Calculations with PBEsol in VASP are used to find which of 10 crystals of space group Amm2 that contain tellurium has an effective hole mass of 0.12 mₑ to within 0.01 mₑ, treating one candidate at a time.

Earlier calculations provide the minimum direct gap for every candidate. These values are given in the following table.

<table>
<tr><th>candidate</th><th>minimum direct gap (eV)</th></tr>
<tr><td>Zn3CdTe4</td><td>0.903</td></tr>
<tr><td>ZnCd3Te2Se2</td><td>0.391</td></tr>
<tr><td>MgZnCd2Te4</td><td>0.957</td></tr>
<tr><td>Ge2Pb4TeSe4S</td><td>0.497</td></tr>
<tr><td>Mg3ZnTeSe2S</td><td>0.784</td></tr>
<tr><td>Mg2Pb4TeSe4S</td><td>0.566</td></tr>
<tr><td>Zn3HgTe4</td><td>0.499</td></tr>
<tr><td>CdPb3Te3Se</td><td>0.487</td></tr>
<tr><td>Mg4Te2SeS</td><td>1.711</td></tr>
<tr><td>Zn2Cd2Te2SeS</td><td>0.452</td></tr>
</table>

In earlier results for crystals of space group Amm2 that contain tellurium, the effective hole masses and minimum direct gaps mostly rise together: a larger minimum direct gap goes with a larger effective hole mass. The search draws on this. The search starts with Mg2Pb4TeSe4S, for which the calculation gives 0.18 mₑ. Since the value exceeds the target, the next candidate should have a smaller minimum direct gap. The calculation for ZnCd3Te2Se2, whose minimum direct gap is 0.391 eV, gives 0.12 mₑ. This satisfies the tolerance, so the crystal is the one sought. The search required two runs in total.